This section describes how I searched 16 crystals that contain antimony for a band gap of 1.65 eV (within 0.10 eV), computing the band gap for each candidate in turn with B3LYP in VASP 6.6.1. The crystal structures had been relaxed with PBEsol before these calculations.

The mean atomic mass of each candidate is already known and is listed in the following table.

```
candidate         structure  mean atomic mass (u)
Sb2O5                P2_1/c                  46.2
In3AgSb2Te2           P-4m2                 118.9
K2BiSbF12              Cmmm                  39.8
GaSb            zinc blende                  95.7
Mg3Sb2                P-3m1                  63.3
In2SbP                P-4m2                  95.6
Sb2O3                  Pccn                  58.3
Li3Sb              P6_3/mmc                  35.6
Al4SbAs2P               R3m                  51.3
AlIn2Sb3               P3m1                 103.7
TaNb3Sb2As2              Cm                 106.6
Ga2SbAs               P-4m2                  84.0
NaIn3Sb2Te2           P-4m2                 108.3
NbRuSb         half-Heusler                 105.2
Al3Tl3SbAs2P3          P31m                  88.2
Al2InSb3              I-4m2                  89.0
```

To choose among the candidates, I relied on earlier results for crystals that contain antimony: in these, the band gap is mostly smaller where the mean atomic mass is higher.

Starting with AlIn2Sb3, I obtain 1.30 eV. To raise the result, I turned to GaSb, which has a lower mean atomic mass of 95.7 u. Its result is 1.01 eV. The result of GaSb departs from the expected trend and moves away from the target, so more than the mean atomic mass is involved. The search went on. To raise the result, I turned to Ga2SbAs, which has a lower mean atomic mass of 84.0 u. Its result is 0.94 eV. This does not follow the rule of thumb: Ga2SbAs lies further from the target. The mean atomic mass alone therefore does not decide the result, and I continued. To raise the result, I turned to Mg3Sb2, which has a lower mean atomic mass of 63.3 u. Its result is 0.97 eV. Since the result falls short of the target, the next candidate has a lower mean atomic mass. I took Sb2O5 (46.2 u) and obtained 2.09 eV. Linearly, the last two results suggest a mean atomic mass of roughly 52.9 u. The nearest remaining candidate, Al4SbAs2P (51.3 u), gives 1.71 eV. This crystal is therefore the one I was looking for.